Screening crystals that contain oxygen for a target band gap

Which of 13 crystals that contain oxygen has a band gap of 2.235 eV? A deviation of up to 0.200 eV is accepted. The band gap is computed with HSE06 in VASP, for one crystal after another. The calculations start from structures that had already been relaxed with PBEsol.

The mean atomic mass of every candidate is already known and is listed below.

| candidate | mean atomic mass (u) |
|---|---|
| MgZn2CdSi2O8 (C2) | 32 |
| Sr2TiPbO6 (P4mm) | 53 |
| KBiO3 (cubic perovskite) | 59 |
| LiGaO2 (R-3m) | 27 |
| K2NiO2 (I4/mmm) | 34 |
| HfGe2SnO8 (Cmmm) | 48 |
| In2O3 (P-3m1) | 56 |
| Sr2NiWO6 (Fm-3m) | 51 |
| CaPt3O6 (Cmmm) | 72 |
| NaTaO3 (Pnma) | 50 |
| Si3SnO8 (Pmmm) | 28 |
| Ti2GeO6 (C222) | 29 |
| TaNbAg2O6 (R3) | 59 |

The choice of candidates is guided by earlier results for crystals that contain oxygen. In these, the band gap is mostly smaller when the mean atomic mass is higher. The search begins with K2NiO2, which gives a band gap of 3.607 eV. The result lies above the target. The search moves to a higher mean atomic mass. The next candidate is NaTaO3, with 50 u. It yields 4.090 eV. NaTaO3 breaks the expected tendency. Its result is further from the target than before. The mean atomic mass is therefore not the only factor. Since the value is too high, the next crystal needs a higher mean atomic mass. CaPt3O6 has a mean atomic mass of 72 u. Its calculated value is 1.133 eV. The value falls short of the target. A crystal with a lower mean atomic mass is chosen next: KBiO3, at 59 u. It gives 0.000 eV. The result for KBiO3 moved away from the target, against the rule of thumb. So the mean atomic mass is not all that counts. The search continues. Since the value is too low, the next crystal needs a lower mean atomic mass. Sr2NiWO6 has a mean atomic mass of 51 u. Its calculated value is 3.687 eV. A linear estimate from the last two results points to a mean atomic mass of about 54 u. The closest remaining candidate is Sr2TiPbO6, with 53 u. Its result is 2.192 eV. The target of 2.235 eV is met by this crystal. The search stops after six runs.